# Pressure as a control on the volume per atom of NbAl3 (I4/mmm)

We sought the pressure at which the volume per atom of NbAl3 (I4/mmm) reached 15.6 Å³ to within 0.1 Å³, using PET-MAD-S 1.6 calculations in UPET. Only the settings 0, 5, 10 and 15 GPa were accessible to the calculations.

Starting at 0 GPa, we obtained 15.8 Å³. The value was too high. Since pressure lowers the volume per atom, the next run used 5 GPa, which gave 15.2 Å³. No available setting reached the target of 15.6 Å³ within the tolerance. It lay between the results for the neighbouring settings 0 GPa and 5 GPa, of which 0 GPa was closer at 15.8 Å³. Drawing a straight line between the two gave about 1.7 GPa.